**Crystals of space group Pc: search for a crystal with the required Young's modulus**

Which of 8 crystals of space group Pc has a Young's modulus of 83 GPa, within 6 GPa? Candidates were calculated one at a time using SevenNet-0 in SevenNet 0.13.0. Values of volume per atom for all candidates, taken from previous calculations, were as follows.

| candidate | volume per atom (Å³) |
|---|---|
| Li2Ga2SO3 | 13.21 |
| Na2AlGaO4 | 13.21 |
| AlGaCu2O4 | 11.90 |
| AlGaAg2O4 | 13.68 |
| Mg2SiSnN4 | 12.56 |
| HfNbO4 | 11.16 |
| TaNbN2 | 11.03 |
| SnSiO4 | 18.52 |

For crystals of space group Pc, earlier results indicated that the Young's modulus was mostly lower where the volume per atom was larger. The search made use of this.

A first calculation for Mg2SiSnN4 returned 187 GPa. Since the value exceeded the target, AlGaAg2O4 was chosen for its larger volume per atom of 13.68 Å³. The result was 54 GPa. The value was below the target. Li2Ga2SO3 followed, with a smaller volume per atom of 13.21 Å³, and yielded 77 GPa. This crystal fulfilled the target, 83 GPa, and the search ended after three runs.